The question is which of 13 crystals that contain tantalum has a formation energy within 0.060 eV/atom of -1.344 eV/atom. optB88-vdW calculations in SIESTA 5.4.2 are done for one candidate at a time.

The table below lists the mean nearest-neighbour distance of each candidate, taken from earlier calculations.

<table>
<tr><th>candidate</th><th>structure</th><th>mean nearest-neighbour distance (Å)</th></tr>
<tr><td>TaAlN2O</td><td>Fmmm</td><td>1.993</td></tr>
<tr><td>YTaIBr7</td><td>P1</td><td>2.586</td></tr>
<tr><td>TaMo</td><td>CsCl type</td><td>2.797</td></tr>
<tr><td>TaBi2SbF2</td><td>P-6m2</td><td>2.827</td></tr>
<tr><td>Ta5VC6</td><td>C2/m</td><td>2.205</td></tr>
<tr><td>TaNb4N5</td><td>C2/m</td><td>2.178</td></tr>
<tr><td>TiTaMo2</td><td>P2/m</td><td>2.721</td></tr>
<tr><td>Ta3Nb4W</td><td>Pmmm</td><td>2.831</td></tr>
<tr><td>Ti2TaSi4Ge2</td><td>P2</td><td>2.608</td></tr>
<tr><td>TaNbC2</td><td>P-6m2</td><td>2.277</td></tr>
<tr><td>TaSbN2O</td><td>Fmmm</td><td>2.092</td></tr>
<tr><td>TaWMoP3</td><td>Amm2</td><td>2.496</td></tr>
<tr><td>HfTa3O8</td><td>C2/m</td><td>2.040</td></tr>
</table>

Among crystals that contain tantalum, a larger mean nearest-neighbour distance has mostly gone together with a higher formation energy in earlier results, and the choice was made accordingly. The first candidate is HfTa3O8, with a formation energy of -3.114 eV/atom. The result is too low, so a crystal with a larger mean nearest-neighbour distance is chosen next: TiTaMo2, with 2.721 Å. It gives -0.096 eV/atom. From the last two results, a linear estimate gives roughly 2.439 Å for the mean nearest-neighbour distance. The candidate left that comes nearest is TaWMoP3 (2.496 Å). It gives -0.623 eV/atom. A straight line through the last two results puts the target at a mean nearest-neighbour distance of about 2.188 Å. Of the candidates left, TaNb4N5 comes nearest, with 2.178 Å, and it gives -1.372 eV/atom. The result matches the target of -1.344 eV/atom, so this is the crystal sought. The search took four runs.